The aim was to find the biaxial strain in the (010) plane at which the strain normal to the plane of Sc3Ir2RuP3 (Amm2) reached 1.56 %, within 0.10 %. This was done with LDA calculations in SIESTA. Runs could be performed only at -2, -1, +1 and +2 %.

The search began at +1 %, which gave -0.71 %. At this stage the result was too low. It is known that a crystal that is stretched in a plane usually gets thinner across it, so the search moved to -1 %. There the value was 0.74 %. A linear estimate from the last two runs put the target at about -2.1 %, so the next run was made at the nearest available setting, -2 %. It gave 1.53 %. The result lay within the tolerance of the target, so the search for 1.56 % was complete after three runs.

The table below collects every run from this section, in the order in which they were performed.

| strain (%) | normal strain (%) |
|---|---|
| 1 | -0.71 |
| -1 | 0.74 |
| -2 | 1.53 |